Using PBEsol in VASP 6.6.1, I look for the biaxial strain in the (001) plane at which Cu12As4S13 (I-43m) reaches a density of 4.81 g/cm³, within 0.01 g/cm³. I can run calculations only at the following settings: -1, 0, +1 and +2 %.

The first run, at 0 %, gives 4.84 g/cm³. Result so far: too high. It is known that stretching a crystal usually lowers its density, which points to +2 %. That run gives 4.78 g/cm³. A linear estimate from the two latest runs gives about +1.0 %. The closest setting I can use is +1 %. It gives 4.81 g/cm³. +1 % gives 4.81 g/cm³, which is close enough to 4.81 g/cm³. That completes the search in three runs.